# Setting the Debye temperature of AlN (rock salt) by share of Al replaced by Ti

At what share of Al replaced by Ti does the Debye temperature of AlN (rock salt) reach 1021.58 K, within 10.00 K? Calculations with r2SCAN in VASP 6.6.1 answer this. Only 0, 25, 50, 75 and 100 % are open to calculation.

At 100 %, the result is 954.87 K.

The result is too low, and the first run sat at the edge of the range. So only one direction is left. Running 50 % gives 1021.17 K. This is within the tolerance. The search ends.